### Looking through films that contain magnesium for a given band gap

So here's the problem: of 15 films that contain magnesium, which one has a band gap of 3.3 eV, to within 0.1 eV? We'll compute the band gap one candidate at a time, with PBEsol in VASP.

From earlier calculations, we already know the mean nearest-neighbour distance of each candidate:

| candidate | crystal structure | film | mean nearest-neighbour distance (Å) |
|---|---|---|---|
| MgCd2O3(11-20) | P3m1 | 5.1 Å | 2.0095 |
| Ca2MgZnPd(100) | Imm2 | 6.5 Å | 2.7354 |
| MgWO4(001) | P2/c | 7.4 Å | 1.8501 |
| MgSiO3(001) | C2/c | 4.9 Å | 1.6977 |
| MgTl2(0001) | – | 7 Å, Tl at the surface | 2.9604 |
| CaLi4MgSi2(11-20) | R3m | 11.2 Å | 2.6148 |
| MgHgTeSe(11-20) | P3m1 | 4.4 Å | 2.5875 |
| MgZn3Se2S2(11-20) | P3m1 | 7.8 Å | 2.3399 |
| YbMg2Sb2(0001) | P-3m1 | 7.4 Å | 2.8445 |
| MgIn(110) | P4/mmm | 9.1 Å | 3.1474 |
| MgTe3(100) | P-42_1m | 3.9 Å | 2.7607 |
| MgPbSeS(11-20) | P-6m2 | 3.9 Å | 2.6129 |
| MgCdAg2(110) | Heusler | 4.7 Å | 2.8216 |
| MgSiN2(11-20) | P3m1 | 7.7 Å | 1.7709 |
| MgAl2AgAu2(10-10) | P-3m1 | 15.5 Å | 2.6470 |

So for films that contain magnesium, the earlier results suggest a rule: when the mean nearest-neighbour distance is larger, the band gap is mostly smaller. We use that to pick candidates.

We start with YbMg2Sb2(0001), and its band gap comes out at 1.3 eV. We're under the target, so the next candidate should have a smaller mean nearest-neighbour distance. MgCd2O3(11-20) has 2.0095 Å, and it comes out at 1.2 eV. The rule of thumb doesn't hold for MgCd2O3(11-20): the result got further from the target, so other things matter besides the mean nearest-neighbour distance. We're under the target, so the next candidate should have a smaller mean nearest-neighbour distance. MgSiO3(001) has 1.6977 Å, and it comes out at 3.4 eV. So this crystal is the match, and the search ends after three runs.